Finding the biaxial strain in the (001) plane that gives LiBiI4 (Imma) its wanted in-plane stress

This search asks at which biaxial strain in the (001) plane LiBiI4 (Imma) reaches an in-plane stress of 0.08 GPa, within 0.02 GPa. VASP 6.6.1 with PBE supplies the values. Only the settings -1, -0.5, +0.5 and +1 % are available for a run, and the search stays within them.

We start at −0.5 % and obtain −0.09 GPa. So far the value is too low. We know that more stretching needs more tensile stress. This points to +0.5 % as the next setting, and it yields 0.08 GPa. That is close enough to the target of 0.08 GPa, and the search ends here.